# Searching crystals that contain antimony for a wanted isotopically pure lattice thermal conductivity at 300 K

Among 13 crystals that contain antimony, we look for one that reaches an isotopically pure lattice thermal conductivity at 300 K of 11.66 W/(m K), within 1.00 W/(m K), calculating each candidate with PBEsol in VASP.

Earlier calculations give the Debye temperature of each candidate, as the following table lists.

```
candidate       structure  elastic Debye temperature (K)
AlGaSbAs              R3m                         294.32
Al2GaSb2As             Cm                         295.66
Ga5In3Sb8           I-4m2                         219.11
Ca3Sb2              P-3m1                         219.58
Al3GaSb4            I-42m                         273.41
AlIn2Sb3            I-4m2                         217.83
In2SbP              P-4m2                         227.81
Al2SbAs              P3m1                         316.19
KMgSb              P4/nmm                         226.31
AlB2Sb3             I-4m2                         368.16
Al2In2SbAs3          Amm2                         272.55
YNiSb        half-Heusler                         352.33
GaSb                 R-3m                         246.00
```

Earlier results for crystals that contain antimony show that those with a higher Debye temperature mostly have a higher isotopically pure lattice thermal conductivity at 300 K, and this guides the choice of the next candidate.

For Al3GaSb4, the first candidate, the calculated isotopically pure lattice thermal conductivity at 300 K is 32.11 W/(m K).

A lower Debye temperature should bring the value down, so we try AlIn2Sb3 (217.83 K) and find 9.79 W/(m K).

A straight line through the last two results puts the target at a Debye temperature of about 222.49 K. Among the crystals left, Ca3Sb2 comes nearest with 219.58 K, and it gives 2.23 W/(m K).

Ca3Sb2 does not follow the rule of thumb: its result lies further from the target, so more than the Debye temperature matters. A higher Debye temperature should raise the value, so we try GaSb (246.00 K) and find 17.80 W/(m K).

The last two points, on a straight line, place the target near a Debye temperature of 235.58 K. We choose In2SbP, whose Debye temperature of 227.81 K comes closest, and obtain 11.74 W/(m K).

The crystal thus fulfils the condition, and the search ends after five runs.